# Si5Ge3 (Cmm2): setting the lattice parameter b through the choice of share of Si replaced by Ga

The aim was a lattice parameter b of 8.0441 Å for Si5Ge3 (Cmm2), to within 0.0020 Å, by adjusting the share of Si replaced by Ga. The calculations used GFN1-xTB in tblite 0.8.0. Please keep in mind that only 0, 2.5, 5 and 10 % can be computed. Intermediate settings are not accessible.

At 10 %, the calculation gives 8.0913 Å. Since the starting point was an extreme setting and the result was too high, the search can only move in one direction. The next candidate is 5 %, and it yields 8.0617 Å. Linearly, the target would be reached at about 2.0 %. The nearest setting available is 2.5 %, and it yields 8.0444 Å. That is close enough to the target of 8.0441 Å, and the search concludes after three runs.

Below is a summary of every run mentioned above, listed in the order in which it was made.

```
share replaced (%)   b (Å)
10                  8.0913
5                   8.0617
2.5                 8.0444
```